Matching a target minimum direct gap within crystals of three elements

The aim is to find, among 14 crystals of three elements, a crystal whose minimum direct gap is within 0.10 eV of 3.05 eV. Each candidate is calculated in turn with PBEsol+D3 in GPAW.

Earlier calculations give the following values of mean nearest-neighbour distance for the candidates.

| candidate | structure | mean nearest-neighbour distance (Å) |
|---|---|---|
| Ga2PBr | R3m | 2.4780 |
| Al4Sb3As | Amm2 | 2.5579 |
| SnSeS | P3m1 | 2.6229 |
| GaAlN2 | Pmn2_1 | 1.9055 |
| KZnP | P6_3/mmc | 2.6837 |
| AlGa2N3 | Cm | 1.9207 |
| GaAlAs2 | P-4m2 | 2.4474 |
| Ga2TeSe | P3m1 | 2.4903 |
| Ga4AsP3 | P-43m | 2.3777 |
| In2SeS | R3m | 2.5673 |
| Al2PBr | R3m | 2.4782 |
| Al3GaH12 | R-3m | 1.7229 |
| AlGa3Sb4 | P3m1 | 2.6349 |
| GaIn3H12 | R-3m | 1.8438 |

The choice uses the trend found earlier for crystals of three elements: a larger mean nearest-neighbour distance mostly comes with a smaller minimum direct gap.

We start with Al2PBr, whose minimum direct gap comes out as 0.76 eV.

Since the result is too low, we turn to a smaller mean nearest-neighbour distance and take Al3GaH12 (1.7229 Å). It gives 3.06 eV.

This result is within tolerance of the target, so this is the crystal sought.